Here the question is which of 10 crystals of four elements reaches a refractive index of 3.03 within 0.04, answered by calculating one candidate at a time with PBEsol in VASP. Listed below is the minimum direct gap for each candidate, as known from earlier calculations.

```
candidate  structure  minimum direct gap (eV)
Rb2NbSbO6      Fm-3m                     1.98
Si2GeSnO8       Cmmm                     2.49
CaAlNO        Pmc2_1                     2.31
Ca2ZrHfO6      Fm-3m                     3.44
LiMgAlF6        P312                     7.66
Ca2ZrTiO6       P4mm                     3.03
Zr2HfGeO8       P2/m                     1.84
Y2GaInN4        P2/m                     1.75
Al2InAsP2      I-4m2                     1.68
Li2ZnSnS4      I-42m                     1.77
```

The choice of candidates was guided by earlier results for crystals of four elements, in which those with a larger minimum direct gap mostly show a lower refractive index.

The first candidate is Ca2ZrTiO6, with a calculated refractive index of 2.15. Below target. Next is Al2InAsP2, chosen for its smaller minimum direct gap (1.68 eV), with the result 3.09. The linear estimate based on the last two results is a minimum direct gap of about 1.77 eV. Of the candidates not yet calculated, Li2ZnSnS4 (1.77 eV) lies nearest and yields 2.30. Since the value falls short, a candidate with a smaller minimum direct gap comes next. That is Y2GaInN4 (1.75 eV), which gives 3.01. Because this result lies within the tolerance, this crystal is the one sought, identified after four runs.